# Drude plasma energy of W (bcc) as a function of biaxial strain in the (111) plane

The runs below seek the biaxial strain in the (111) plane at which W (bcc) has a Drude plasma energy of 7.868 eV, within 0.030 eV. All of them were carried out with LDA in VASP 6.6.1. Because runs are possible only at -2, -1, 0, +1 and +2 %, any setting outside this list lies beyond what the data set can address.

A first calculation at 0 % returns 8.098 eV. Being too high, this first value calls for a second run to find the direction. At -1 % the result is 8.260 eV.

Drawing a straight line through the two most recent results puts the target at about +1.4 %. The closest setting that can be used is +1 %, which gives 7.976 eV. From a straight line through the previous two points, the target should lie at about +1.8 %. The run at +2 %, the closest setting available, returns 7.855 eV. That result lies close enough to the target of 7.868 eV, and no further runs were needed.